Among 11 crystals of space group P4/nmm that contain chlorine, one with a density of 1.65 g/cm³, within 0.40 g/cm³, is sought. Each candidate gets its own PBE calculation in VASP 6.6.1. The table gives the mean atomic mass of each candidate, known in advance.

| candidate | mean atomic mass (u) |
|---|---|
| Mo2Cl | 75.78 |
| TiClF | 34.10 |
| BiClO | 86.81 |
| ReCl | 110.83 |
| NbCrCl | 60.12 |
| TaPtCl | 137.16 |
| CaClF | 31.51 |
| Zr2Cl | 72.63 |
| KNaHCl | 24.64 |
| RuSiCl | 54.87 |
| CsGaCl | 79.36 |

Among crystals of space group P4/nmm that contain chlorine, a higher mean atomic mass has mostly gone with a higher density in earlier results, so that guides which candidate to try.

Starting with Zr2Cl: 6.07 g/cm³. The value lies above the target. A lower mean atomic mass is called for, and CaClF, at 31.51 u, gives 2.96 g/cm³. Since the value is too high, KNaHCl is tried next for its lower mean atomic mass of 24.64 u. It gives 1.69 g/cm³. Found after three runs: this crystal is within the tolerance of the target value.